Which of 10 crystals that contain chlorine has a band gap of 3.32 eV, within 0.20 eV? The band gap was calculated for one candidate at a time with r2SCAN in Quantum ESPRESSO 7.5. Structural relaxation was carried out beforehand with r2SCAN+D3(BJ), and the resulting structures were used without further change.

The table below lists the mean atomic mass of each candidate, which is already known.

```
candidate,mean atomic mass (u)
ZrTiCl8 (P2),42
YCl (P-3m1),62
HfCl4 (P2/c),64
ZrCl4 (P2/c),47
BeCl2 (Ibam),27
HCl (Cmc2_1),18
CdCl2 (R-3m),61
ZnCdBr2Cl2 (Cm),68
ZrHfCl8 (P2),55
AuCl3 (P2_1/c),76
```

Within crystals that contain chlorine, the mean atomic mass and the band gap have mostly moved in opposite directions in earlier results, those with a higher mean atomic mass having a smaller band gap. The next candidate is chosen accordingly.

1. The search begins with AuCl3, which gives 1.39 eV.
2. To raise the result, a candidate with a lower mean atomic mass is needed. ZrHfCl8, at 55 u, gives 4.04 eV.
3. Linear estimate from the last two points: target at a mean atomic mass of about 61 u. Closest remaining candidate: CdCl2, at 61 u. Result: 3.94 eV.
4. The next candidate is ZnCdBr2Cl2, selected for its higher mean atomic mass of 68 u, since the previous value was too high. Its result is 3.60 eV.

With four runs completed, the search is closed without a result. The wanted crystal is expected to have a mean atomic mass somewhere between 68 u and 76 u, according to the results and the rule followed throughout, and no untried candidate meets this condition. The closest value was 3.60 eV, found for ZnCdBr2Cl2.